## KMgF3 (cubic perovskite): adjusting pressure to reach a prescribed lattice parameter a

The aim is to find the pressure at which the lattice parameter a of KMgF3 (cubic perovskite) reaches 3.861 Å, within 0.006 Å. This is determined by a series of PBEsol calculations in VASP 6.6.1. Within this study, a crystal can be evaluated at 0, 3, 6 and 9 GPa only.

Starting at 0 GPa, one obtains 3.985 Å. So far the value is too high. It is known that pressure usually shortens the lattice parameters. The search therefore moves to 3 GPa, and the result is 3.936 Å.

A straight line through the last two results reaches the target at about 7.6 GPa. The nearest available setting, 9 GPa, gives 3.858 Å. This value satisfies the tolerance, and the search therefore ends.